The search concerns CsGeI2Br (Pmmm): which pressure gives a volume per atom of 39.3 Å³, within 0.2 Å³? It is carried out with PW91 in VASP. Calculations are possible at 0, 0.5, 1 and 2 GPa and at no other setting.

The search begins at 0 GPa, which gives 40.5 Å³.

So far the result is too high. It is known that pressure lowers the volume per atom. The next setting was therefore 0.5 GPa, which gave 39.4 Å³.

With this, the target of 39.3 Å³ is matched within the tolerance. The search ends here.